# Search over strain along [1-100] under uniaxial stress for a wanted volume per atom of AlGa2AsP2 (P3m1)

Calculations with PBE in GPAW determine the strain along [1-100] under uniaxial stress that brings the volume per atom of AlGa2AsP2 (P3m1) to 22.15 Å³ within 0.02 Å³. Only the settings -2, -1, 0, +1 and +2 % are available for runs.

Run 1 at 0 %: 22.04 Å³.
Current value: too low. Because stretching a crystal usually gives it more volume, the search moves to +2 % and obtains 22.28 Å³.
A straight line through the last two results points to about +0.9 %. The nearest setting, +1 %, gives 22.16 Å³.
That matches 22.15 Å³ within tolerance, and the search stops here, after three runs.